The task is to find which of 13 crystals of space group Pm has a density of 5.4 g/cm³, within 0.1 g/cm³. The density is calculated for one candidate at a time with rev-vdW-DF2 in Quantum ESPRESSO.

The table below gives the mean atomic mass for each candidate.

| candidate | mean atomic mass (u) |
|---|---|
| ReWMo2P4I4 | 99.45 |
| ZrTeS2 | 70.74 |
| Pb8Te2Se3S3 | 140.37 |
| WMoSe2S2 | 83.64 |
| Ge2BiSb3Te8 | 124.31 |
| GeSn3Se4 | 93.08 |
| Mo4Te4Se3S | 96.93 |
| Ge8Te4Se3S | 85.03 |
| Ge4Te2SeS | 82.09 |
| Re3WTe7S | 138.98 |
| Mo4Te7S | 109.09 |
| Pb4TeSe2S | 143.30 |
| Ge4AsS2Cl | 58.13 |

For crystals of space group Pm, earlier results indicate that a higher mean atomic mass mostly goes with a higher density. The next candidate is chosen on this basis.

Starting with Pb4TeSe2S, the result is 7.8 g/cm³. Since the value is above the target, Mo4Te4Se3S is chosen next for its lower mean atomic mass of 96.93 u. It yields 7.1 g/cm³. Too high. Moving to a lower mean atomic mass, the next run is Ge4AsS2Cl (mean atomic mass 58.13 u), with a result of 4.3 g/cm³. Fitting a straight line to the last two points, the target corresponds to a mean atomic mass near 73.37 u. ZrTeS2, at 70.74 u, is the nearest candidate left and yields 5.0 g/cm³. The linear estimate is a mean atomic mass of about 77.95 u. Among the candidates not yet calculated, Ge4Te2SeS is closest with 82.09 u. It gives 5.4 g/cm³. This crystal is the one sought, and the search ends.